Task: find the biaxial strain in the (001) plane that brings the volume per atom of MgO2 (Pa-3) to 9.674 Å³. The result may deviate by 0.010 Å³. We compute with MS-PBEl in VASP 6.6.1. We can run the calculation at -1.5, -1, -0.5 and 0 %, and at no other setting.

We start at 0 %. The result is 9.735 Å³. The value so far is too high. We know that stretching a crystal usually gives it more volume. The next setting is therefore -0.5 %. It gives 9.669 Å³. This is within the tolerance. The search ends.